At which strain along [001] under uniaxial stress does Ge2Se3S (C2) reach a volume per atom of 28.54 Å³, within 0.03 Å³? We answer that by running PBE calculations in GPAW. Keep in mind that the choices are -1.6, -0.8, 0, +0.8 and +1.6 %. We can't do a run at any other setting.

At 0 %, the result is 28.41 Å³.

The value so far is too low, and we know that stretching a crystal usually gives it more volume. That points us to +1.6 %, which gives 28.72 Å³.

If you draw a straight line through the last two points, it reaches the target near +0.67 %. So we go to +0.8 %, the closest available, and get 28.56 Å³.

This is close enough to 28.54 Å³, within the tolerance, so the search is done after three runs.